## Dependence of the density of Al6Co2Ni3Cu (Cm) on strain along [001] under uniaxial stress

The search determines the strain along [001] under uniaxial stress at which the density of Al6Co2Ni3Cu (Cm) reaches 6.059 g/cm³ to within 0.006 g/cm³, using PET-OMat-S calculations in UPET 0.3.1. Values exist only at -4.5, -3, -1.5 and 0 %, with no intermediate settings.

The search starts at 0 %, with 5.949 g/cm³.
It is known that stretching a crystal usually lowers its density. As the value obtained so far is too low, -3 % is chosen next and yields 6.025 g/cm³.
By a straight line through the two latest runs, the target lies at about -4.3 %, so -4.5 % is next, giving 6.061 g/cm³.
As this lies within the tolerance, no further runs are needed. The search took three runs.

The runs described above are listed below in the order performed.

```
strain (%)  density (g/cm³)
0                     5.949
-3                    6.025
-4.5                  6.061
```